Let's search 8 crystals that contain indium for one whose maximum zone-centre phonon frequency without LO shift comes to 588.4 cm⁻¹, within 20.0 cm⁻¹, calculating one candidate at a time with SevenNet-l3i5 in SevenNet. From earlier calculations we already know the bulk modulus of each candidate:

```
candidate           bulk modulus (GPa)
Al3InSb3As (R3m)                 47.02
In3AgP2Te2 (P-4m2)               43.11
GdGa2InO6 (Cm)                  105.88
TiIn3O6 (R3)                    130.86
In2Cu9Au (P3m1)                 107.12
Al2GaInO6 (Cm)                  153.98
VInSi2O8 (I-4m2)                193.27
ScAlIn2N4 (Cm)                  138.83
```

Going by earlier results for crystals that contain indium, those whose bulk modulus is higher mostly have a maximum zone-centre phonon frequency without LO shift that is higher. That steers the next pick.

1. Our first calculation is for TiIn3O6, which comes to 469.8 cm⁻¹.
2. This undershoots. The search turns to Al2GaInO6, whose bulk modulus is higher at 153.98 GPa. The result is 762.7 cm⁻¹.
3. Taking a straight line through the last two results, the target lands at a bulk modulus near 140.22 GPa, so we try ScAlIn2N4, at 138.83 GPa, and get 624.3 cm⁻¹.

Between 130.86 GPa and 138.83 GPa: that's the bulk modulus the wanted crystal should have, judging by the results and the rule we followed. Unfortunately, none of the untried candidates has a bulk modulus in that interval, so there's nothing left to pick. Of the three runs we made, the one that got nearest was for ScAlIn2N4, at 624.3 cm⁻¹.